Finding the biaxial strain in the (001) plane at which BaSnC2S2N2Cl2 (Pm) reaches a set band gap

At which biaxial strain in the (001) plane does the band gap of BaSnC2S2N2Cl2 (Pm) reach 2.443 eV, within 0.005 eV? I answer this with PBEsol calculations in VASP. Only the following settings can be used for a run: -1.6, -0.8, 0, +0.8 and +1.6 %.

My first run is at 0 % and gives 2.484 eV. The value is above the target. With a single run I cannot tell which direction lowers it, so I try +1.6 % next and get 2.535 eV. Drawing a straight line through the last two points, I expect the target at about -1.29 %. The run at -1.6 %, the nearest setting, gives 2.442 eV. That is within the tolerance, so the search stops here.